### Locating a target maximum gap near the Fermi level among molybdenum-doped crystals

Which of 12 molybdenum-doped crystals has a maximum gap near the Fermi level of 3.59 eV, within 0.10 eV, was determined by calculating the maximum gap near the Fermi level of the candidates one by one with PBEsol in the unnamed plane-wave code. The distance to the site's neighbours of each candidate, as known from earlier calculations, is listed in the following table.

```
candidate,crystal structure,defect,mean distance to neighbours (Å)
Mg2TaN3,C2/m,"Mo-doped, cell of 36 atoms",2.09
Ca2Nb2O7,Fd-3m,"Mo-doped, cell of 44 atoms",1.94
Ta3VO10,Amm2,"Mo-doped, cell of 42 atoms",1.87
MgSe,zinc blende,"Mo-doped, cell of 54 atoms",2.57
ScV2AgO7,C2,"Mo-doped, cell of 33 atoms",1.82
YTaO4,C2/c,"Mo-doped, cell of 24 atoms",1.88
ZnWO4,P2/c,"Mo-doped, cell of 24 atoms",1.94
NbGaO4,P2/c,"Mo-doped, cell of 48 atoms",1.97
HfW2O8,P-3m1,"Mo-doped, cell of 33 atoms",1.77
LuAsO4,I4_1/amd,"Mo-doped, cell of 48 atoms",1.82
Li2TaNbO6,R3,"Mo-doped, cell of 40 atoms",1.95
ZnO,wurtzite,"Mo-doped, cell of 36 atoms",1.96
```

Candidates were selected with the help of earlier results for molybdenum-doped crystals, which show that a larger distance to the site's neighbours mostly coincides with a smaller maximum gap near the Fermi level. A value of 1.11 eV was obtained for the first candidate, Mo-doped Ca2Nb2O7. This result is too low, so a crystal with a smaller distance to the site's neighbours was chosen next: Mo-doped HfW2O8, whose distance to the site's neighbours is 1.77 Å. It gave 3.57 eV. Agreement within the tolerance was thereby obtained, and the search among the crystals was ended after two runs.